**Selecting crystals that contain bismuth by their Debye temperature**

We sought the crystal among 13 crystals that contain bismuth whose Debye temperature is 108.6 K, within 6.0 K. The Debye temperature was calculated for one candidate at a time with PET-OMat-S+D3(BJ) in UPET. For each candidate, the volume per atom has been calculated previously. The values are collected below.

| candidate | structure | volume per atom (Å³) |
|---|---|---|
| Cs5Sr2Bi2Sb | I4mm | 49.35 |
| Cs5Sr2Bi3 | I4/mmm | 50.26 |
| TiCoBi | half-Heusler | 17.61 |
| BiSb7Te12 | R3m | 32.20 |
| SrBiBrO2 | Cmcm | 21.01 |
| SrBiIO2 | Cmcm | 22.75 |
| NaBeBi | P6_3/mmc | 23.48 |
| Al3In3Bi3As2P | Cm | 29.73 |
| TaNb2Bi3 | Cm | 22.49 |
| TaNbBi2 | C2 | 22.48 |
| Ag2BiAsS4 | C2/m | 19.91 |
| InBi2SbTe3Se3 | Cm | 29.67 |
| Ca3BiCl3 | Pm-3m | 30.40 |

The search is guided by a trend seen in earlier results for crystals that contain bismuth. In these, a larger volume per atom is mostly accompanied by a lower Debye temperature.

The first candidate was Ca3BiCl3, with a Debye temperature of 248.0 K. To lower the result, the next candidate needed a larger volume per atom. Cs5Sr2Bi3, with 50.26 Å³, gave 112.2 K. It is therefore the crystal that was looked for. The search required two runs.